Calculations with PBEsol in CP2K were made, one candidate at a time, to find which of 10 crystals that contain hafnium had a minimum direct gap of 4.1 eV within 0.1 eV.

Values of the formation energy from earlier calculations are given below for all candidates.

| candidate | structure | formation energy (eV/atom) |
|---|---|---|
| Ba2SrHf3O9 | P4/mmm | -3.52 |
| HfSnO4 | P-42_1m | -2.58 |
| SrHfAl2O6 | P4/mmm | -3.03 |
| BaSrHf2O6 | I-42m | -3.53 |
| BaHfAl2O6 | P4/mmm | -2.96 |
| HfCdN2 | P3m1 | -1.00 |
| La2Hf2O7 | Cmc2_1 | -3.62 |
| La2HfPbO6 | R-3 | -2.96 |
| HfSiO4 | Pmmm | -2.95 |
| HfSnPb2O6 | P4mm | -1.98 |

Among crystals that contain hafnium, earlier results had shown that the minimum direct gap was mostly smaller where the formation energy was higher. The candidates were picked with this in mind.

1. The calculation for HfSnO4, taken first, gave 2.2 eV.
2. Being too low, the result pointed to a lower formation energy. La2Hf2O7 (-3.62 eV/atom) was calculated next and gave 4.1 eV.

This one fell within the tolerance and was taken as the result of the search for 4.1 eV.